I searched for the thickness of a hydrogen-capped film with (111) faces at which the electron affinity of C (diamond) comes to 0.77 eV, with a tolerance of 0.01 eV, running PBEsol in VASP 6.6.1. Keep in mind that I can only compute at 6.2, 8.2, 10.3 and 12.3 Å.

First I tried 12.3 Å. That gives 0.74 eV. A run at one limit of the range gave a value that is too low. The search can only move inward from there. Next comes 8.2 Å, with a result of 0.81 eV. Since 8.2 Å and 12.3 Å bracket the target, the next run was at 10.3 Å, between the two. That gives 0.77 eV. That meets the target within the tolerance, after three runs.